Tuning the change in volume per atom of LaAlO3 (cubic perovskite) through the pressure

For LaAlO3 (cubic perovskite), we search for the pressure that gives a change in volume per atom of -1.18 %, within 0.20 %, using LDA as implemented in Quantum ESPRESSO. We compute this quantity only at 3, 6, 9 and 12 GPa.

The first run, at 12 GPa, gives -4.72 %. Because the first run sits at an extreme setting and its value falls short of the target, every remaining candidate lies on one side. The next run uses 6 GPa and yields -2.51 %. From a linear estimate, the target lies at about 2.4 GPa. The nearest setting we can use is 3 GPa, and it yields -1.30 %. With this value inside the tolerance around the target of -1.18 %, the search concludes.